### Finding the biaxial strain in its plane that gives Ga5InTe5Se (single layer) the wanted minimum direct gap

For Ga5InTe5Se (single layer) I looked for the biaxial strain in its plane that gives a minimum direct gap of 1.443 eV, accepting a deviation of up to 0.006 eV. The calculations were done with PBEsol in SIESTA. Only the following settings can be run: 0, +0.75, +1.5 and +2.25 %.

At 0 % the result is 1.477 eV. The first run was at the end of the setting range, and its value was too high. With only one direction left, I moved to +1.5 %, which gave 1.406 eV. The straight line through the last two results meets the target at about +0.72 %. At +0.75 %, the closest setting, the result is 1.443 eV. That meets the target within tolerance. I ended the search after three runs.

For reference, I have collected all runs in the table that follows, in the order in which they were made.

| strain (%) | minimum direct gap (eV) |
|---|---|
| 0 | 1.477 |
| 1.5 | 1.406 |
| 0.75 | 1.443 |